Finding the biaxial strain in the (100) plane at which MgSiN2 (Pna2_1) has a desired band gap

The aim was to find the biaxial strain in the (100) plane at which MgSiN2 (Pna2_1) attained a band gap of 4.224 eV within 0.010 eV. Calculations were performed with PBEsol in VASP. Only the settings -3, -2, -1 and 0 % were available for the calculations.

The starting point was 0 %, with a result of 4.056 eV.

An extreme setting was used first, and its result was too low. This left settings on one side only. Of these, -2 % was calculated next, with a result of 4.223 eV. With this value within the tolerance, the search ended.